**Control of the lattice parameter c of Zn3Pt3Si2 (Pmmm) through the pressure**

At what pressure does the lattice parameter c of Zn3Pt3Si2 (Pmmm) come to 7.0454 Å, within 0.0070 Å? Calculations with PBEsol in VASP provide the answer. Only a fixed set of settings could be run, namely 0, 4, 8 and 12 GPa.

A first run at 0 GPa resulted in 7.1467 Å. The last result was too high, and because pressure usually shortens the lattice parameters, the following run used 8 GPa. It returned 7.0416 Å.

The result meets the target of 7.0454 Å within the tolerance, which ended the search after two runs. Interpolating between the runs, exactly 7.0454 Å would be reached at about 7.71 GPa.